Worked example: searching crystals of space group Pmmm that contain boron for a given density

We are given 12 crystals of space group Pmmm that contain boron and need one with a density of 9.133 g/cm³, to within 0.200 g/cm³. Candidates are calculated one by one using PBEsol in VASP 6.6.1. The table gives the known mean atomic mass of the candidates.

```
candidate,mean atomic mass (u)
ZnSnB4,37.9
TaMnB4,46.5
Zr2TaMoB8,45.5
Zr2TiMoB8,34.4
HfAlB4,41.5
TaMoB4,53.4
HfNbB4,52.4
YInB2N4,35.2
NbMnB4,31.8
YSc2BN4,30.7
VMnB4,24.9
ZrNbB4,37.9
```

Here we rely on earlier results for crystals of space group Pmmm that contain boron, in which a higher mean atomic mass mostly goes together with a higher density.

The first candidate is HfAlB4, whose density comes out as 7.564 g/cm³.

To bring the value up, the next candidate has a higher mean atomic mass: HfNbB4 (52.4 u). It returns 9.270 g/cm³.

Here we have found the crystal in question, and no further run is needed.